The question is at which share of Br replaced by I the band gap of ZnSnBr6 (single layer) comes to 2.1 eV, within 0.1 eV. The runs use PBEsol in GPAW. Calculations can be done at 0, 33.3, 66.7, 83.3 and 100 % and at no other setting.

At 33.3 %, the first run gives 1.6 eV. The result lies below the target. A second run at 0 % is needed to find the direction. It gives 2.1 eV. The target 2.1 eV is met within the tolerance. The search ends here.